I looked for the biaxial strain in the (110) plane at which the volume per atom of WSnO4 (P4/mmm) hits 10.291 Å³ (tolerance 0.040 Å³), using PET-OMAD-S in UPET. Runs are only available at -2.4, -1.2, 0, +1.2 and +2.4 %.

Starting at 0 %: 10.487 Å³. Stretching a crystal usually gives it more volume. With the current value too high, that points to −1.2 %, and the run there gives 10.293 Å³. This is within the tolerance, and the search is done.